Using PET-OMat-S in UPET, runs on W (Pm-3n) are made at several values of strain along [110] under uniaxial stress until the volume per atom comes to 16.397 Å³, within 0.004 Å³. No settings other than -1.5, -1, -0.5 and 0 % could be computed in this series.

The initial run at −1 % returned 16.366 Å³.

The present result is too low, and because stretching a crystal usually gives it more volume, the appropriate side of the range is clear. The next run, at −0.5 %, returned 16.394 Å³. The target is thus met within the tolerance, and the search concludes.